Which of 15 crystals that contain erbium reaches a net spin moment per atom of 1.28 μB within 0.04 μB? We answer this by calculating each candidate in turn with PBEsol in VASP. Previous calculations supply the density of states near the Fermi level for each candidate, listed here.

<table>
<tr><th>candidate</th><th>DOS within 0.2 eV of the Fermi level (states/eV per atom)</th></tr>
<tr><td>ErAl3 (Cu3Au type)</td><td>2.22</td></tr>
<tr><td>ErAs (rock salt)</td><td>3.76</td></tr>
<tr><td>ErTiC4 (Pmmm)</td><td>0.89</td></tr>
<tr><td>ErIn5Rh (P4/mmm)</td><td>1.46</td></tr>
<tr><td>ErTl3 (Cu3Au type)</td><td>2.66</td></tr>
<tr><td>ErTa (WC type)</td><td>3.59</td></tr>
<tr><td>LiErAg2 (P4/mmm)</td><td>2.02</td></tr>
<tr><td>ErVO4 (I-4m2)</td><td>1.01</td></tr>
<tr><td>ErYCdAg (F-43m)</td><td>1.78</td></tr>
<tr><td>ErCoAuB2 (I-4m2)</td><td>1.63</td></tr>
<tr><td>Cs3ErBr6 (Fm-3m)</td><td>0.84</td></tr>
<tr><td>ErV (WC type)</td><td>3.51</td></tr>
<tr><td>ErP2 (P6/mmm)</td><td>2.53</td></tr>
<tr><td>ErMnCoSi2 (I-4m2)</td><td>2.38</td></tr>
<tr><td>ErYAg6 (R-3m)</td><td>1.11</td></tr>
</table>

The choice follows a trend in earlier results for crystals that contain erbium: a higher density of states near the Fermi level usually comes with a larger net spin moment per atom. We begin with ErCoAuB2, which gives 0.53 μB. Since the value lies below the target, we choose a higher density of states near the Fermi level and calculate ErTa (3.59 states/eV per atom), which gives 1.30 μB. This crystal meets 1.28 μB, and the search concludes.